## Crystals of two elements: identification of a crystal with a specified mean nearest-neighbour distance

Target: a mean nearest-neighbour distance of 1.94 Å within 0.03 Å, among 12 crystals of two elements. Each candidate was calculated individually with PBE using VASP. Known values of the mean atomic mass for the candidates are as follows.

```
candidate,structure,mean atomic mass (u)
RuS2,Pa-3,55.06
CuRu3,P4/mmm,91.69
Ta4C3,R3m,108.55
Ge5C3,Pmm2,49.90
Ag2Pd,Immm,107.39
RuB2,Pmmn,40.90
WN,rock salt,98.92
TaRu3,Cu3Au type,121.04
HgPb,R-3m,203.89
GaIn,Aem2,92.27
Co2Ir,CdI2 type,103.36
Li3Sb,P6_3/mmc,35.65
```

Earlier results for crystals of two elements show that those with a higher mean atomic mass mostly have a larger mean nearest-neighbour distance. This trend guided the choice of candidates.

The search starts with WN, which gives 2.18 Å. Too high. Moving to a lower mean atomic mass, the next candidate is RuS2 (55.06 u), which yields 2.26 Å. Against the rule of thumb, RuS2 lies further from the target. Other factors than the mean atomic mass evidently matter. The search continues. To lower the result, a candidate with a lower mean atomic mass was selected: RuB2, with 40.90 u. It gives 1.94 Å. With this result within the tolerance, the search is complete. It required three runs.